# A search among crystals of space group P3m1 that contain sulfur for a given elastic constant C11

Among 13 crystals of space group P3m1 that contain sulfur, the target is an elastic constant C11 of 117 GPa to within 3 GPa. Calculations use PBE+D3(BJ) in VASP and treat one candidate at a time.

Earlier calculations give the formation energy of each candidate, listed below.

```json
[
  {"candidate": "SnSeS", "formation energy (eV/atom)": -0.44},
  {"candidate": "GaTlSeS", "formation energy (eV/atom)": -0.35},
  {"candidate": "Ga2SeS", "formation energy (eV/atom)": -0.63},
  {"candidate": "Hf2Se3S", "formation energy (eV/atom)": -1.43},
  {"candidate": "In2SeS", "formation energy (eV/atom)": -0.53},
  {"candidate": "ZnHgS2", "formation energy (eV/atom)": -0.49},
  {"candidate": "GaInS2", "formation energy (eV/atom)": -0.62},
  {"candidate": "Ga4Te2SeS", "formation energy (eV/atom)": -0.42},
  {"candidate": "Zr3SeS5", "formation energy (eV/atom)": -1.61},
  {"candidate": "W2Mo2TeS7", "formation energy (eV/atom)": -0.86},
  {"candidate": "In4SeS3", "formation energy (eV/atom)": -0.55},
  {"candidate": "Ga4TeSeS2", "formation energy (eV/atom)": -0.53},
  {"candidate": "Ge2Se3S", "formation energy (eV/atom)": -0.19}
]
```

Earlier results show a trend for crystals of space group P3m1 that contain sulfur. Those whose formation energy is higher mostly have a lower elastic constant C11, and this guides the selection.

The search begins with Hf2Se3S, which gives 128 GPa. That is too high, so a crystal with a higher formation energy comes next: W2Mo2TeS7, with a formation energy of -0.86 eV/atom. It gives 231 GPa. For W2Mo2TeS7, the rule of thumb fails: the result moved away from the target. The formation energy alone does not settle the matter, so the search goes on. Since the value is above the target, the next candidate has a higher formation energy: Ge2Se3S at -0.19 eV/atom, giving 118 GPa. Result: Ge2Se3S, with 118 GPa, meets the target of 117 GPa.